### Searching crystals that contain indium for a given formation energy

Which of 11 crystals that contain indium has a formation energy of −0.72 eV/atom, within 0.03 eV/atom? I worked through them one at a time with PBE calculations in the unnamed plane-wave code.

For each candidate, the mean nearest-neighbour distance is known from earlier calculations and is shown below.

```
candidate          mean nearest-neighbour distance (Å)
In4Ni6CuPd (Pmm2)                                2.526
AlGa4InAs6 (C222)                                2.501
AlIn2N3 (P6_3mc)                                 2.035
In3Sb2As (C222)                                  2.765
AlGa2InP4 (Pm)                                   2.405
Al2In6PN7 (Cm)                                   2.096
YGaIn2N4 (I4/mmm)                                2.181
ScAl2GaIn2N6 (Cm)                                1.985
ScInN2 (R-3m)                                    2.286
In4Ni (I4/mmm)                                   2.940
In6SbAs3P2 (Cm)                                  2.641
```

I chose the next candidate using a trend from earlier results: for crystals that contain indium, a larger mean nearest-neighbour distance mostly means a higher formation energy.

For In6SbAs3P2, my first candidate, the formation energy is −0.20 eV/atom.

With the value too high, the next candidate is ScAl2GaIn2N6, with a smaller mean nearest-neighbour distance (1.985 Å). It yields −0.70 eV/atom.

That matches −0.72 eV/atom, so this is the crystal I was after, found in two runs.